The task is to pick from 14 films with (010) faces the one whose ionisation energy is 5.95 eV, to within 0.06 eV. Each candidate in turn is calculated with HSE06@PBE, using GPAW. The geometries come from an earlier relaxation with PBE. Each candidate's band gap, taken from earlier calculations:

```
candidate,crystal structure,film,band gap (eV)
Ga3In2P5(010),Cm,6.0 Å,1.244
Ta2O5(010),Pmmn,6.6 Å,3.741
Ge2Sn2Te3Se(010),Cm,6.5 Å,1.014
AlB2N3(010),Cm,6.6 Å,3.422
AlGaInAs3(010),Cm,4.2 Å,2.456
GaAlP2(010),Pmc2_1,6.7 Å,2.362
MgSiN2(010),Pna2_1,13.0 Å,4.244
TlAgTe(010),Pnma,9.9 Å,1.808
Ga3InN4(010),Cm,5.0 Å,1.833
AlGa2InP4(010),Cm,5.9 Å,1.833
BaS2(010),C2/c,7.2 Å,2.179
Al3AsP2(010),Imm2,17.8 Å,1.684
Zn4TeSeS2(010),Cm,4.0 Å,3.550
Zr2HfO6(010),–,"8 Å, Hf at the surface",3.487
```

In films with (010) faces, a larger band gap tends to come with a higher ionisation energy. Earlier results show this, and it steers the next pick.

First comes BaS2(010), with a result of 4.23 eV.

This lies below the target. We move to a larger band gap and pick MgSiN2(010) (4.244 eV). It gives 6.42 eV.

A straight line through the last two results puts the target at a band gap of about 3.801 eV. The closest remaining candidate is Ta2O5(010), at 3.741 eV. It gives 6.84 eV.

The rule of thumb failed for Ta2O5(010). Its result is further from the target, so band gap is not the whole story. The search continues. We need to come down, so we choose AlGaInAs3(010), whose band gap is smaller, at 2.456 eV. This gives 5.72 eV.

The value is too low. Next comes AlB2N3(010), whose band gap is larger, at 3.422 eV. It gives 5.90 eV.

This crystal fits. No further candidate is needed.